The volume per atom is calculated with SCAN in VASP for one candidate at a time, until one of 13 crystals that contain nickel gives 11.76 Å³ within 0.30 Å³. For each candidate, the known mean atomic mass is given in the following table.

```
candidate	mean atomic mass (u)
SrNiWPbO6 (F-43m)	63.3
Ni2IrSi6 (P-3m1)	53.1
ZrHfNi2Sn2 (R3m)	104.1
TaAl2Ni (I4/mmm)	73.4
Ni2SiGe (Heusler)	54.5
ZrAlNi2 (Heusler)	58.9
Al2Ni5Pt (R-3m)	67.8
NbAl5Ni4 (P4/mmm)	46.3
EuNi2As2 (I4/mmm)	83.8
MgNiH3 (cubic perovskite)	17.2
Ni2SbAs (P-6m2)	78.5
HfNiSi (half-Heusler)	88.4
SrNi2As2 (I4/mmm)	71.0
```

In choosing among the candidates, use is made of the observation that, for crystals that contain nickel, a higher mean atomic mass mostly goes with a larger volume per atom.

1. EuNi2As2 is calculated first, giving 16.40 Å³.
2. Since the value is too high, Ni2SiGe is calculated next for its lower mean atomic mass of 54.5 u. The result is 11.60 Å³.

The search ends with Ni2SiGe, whose value of 11.60 Å³ meets the target of 11.76 Å³ after two runs.